Finding the share of Se replaced by S that brings GeSe (Pnma) to a chosen band gap

This search asks which share of Se replaced by S gives GeSe (Pnma) a band gap of 1.330 eV, to within 0.030 eV. Each step is an rVV10 calculation in the unnamed plane-wave code. Each candidate setting must come from this list: 0, 25, 50, 75 and 100 %.

The search opens at 0 % with a result of 0.813 eV. The search starts at an extreme setting, and the value there is too low. That leaves only one direction to go. Setting 25 % comes next and yields 0.972 eV. A linear estimate from the last two results points to about 81 %. We run the closest setting, 75 %, and get 1.166 eV.

The direction is right, the distance not yet. At 100 %, the value is 1.335 eV. The value falls inside the tolerance around the target, which ends the search after four runs. Exactly 1.330 eV would come, by interpolation between the runs, at about 99.3 %.